The task is to find the shear strain between [0001] and [11-20] at which the mean nearest-neighbour distance of NiPt (R-3m) reaches 2.6006 Å, within 0.0030 Å. Each run is a PBEsol calculation in CP2K. The set of permitted settings is limited to 0, +1.5, +3 and +4.5 %.

The first run, at +3 %, gives 2.5787 Å.

The value is below the target, and the direction is not yet known. A second run is made at 0 %, giving 2.6110 Å.

A straight line through the last two runs reaches the target at about +1.0 %. The nearest available setting is +1.5 %, which gives 2.5948 Å.

Between 0 % and +1.5 % the result passes the target of 2.6006 Å, but both values stay outside the tolerance and no further setting is available. The best result is 2.5948 Å, at +1.5 %. A straight line through the two results reaches the target at about +1.0 %.

Each run mentioned so far is listed below, ordered by the time it was made.

```
strain (%)  mean nearest-neighbour distance (Å)
3                                        2.5787
0                                        2.6110
1.5                                      2.5948
```